# Co (hcp): biaxial strain in the (0001) plane required for a given density

Objective: a density of 9.10 g/cm³ ± 0.01 g/cm³ for Co (hcp), reached by adjusting the biaxial strain in the (0001) plane. Method: r2SCAN, run in the unnamed code. Runs can only be made at the following settings: -0.8, 0, +0.8 and +1.6 %.

A first run at -0.8 % gives a value of 9.30 g/cm³.

The result so far is too high, and stretching a crystal usually lowers its density. On that basis the search continues with +0.8 %, which returns 9.10 g/cm³.

This is within tolerance of the target, and the search ends.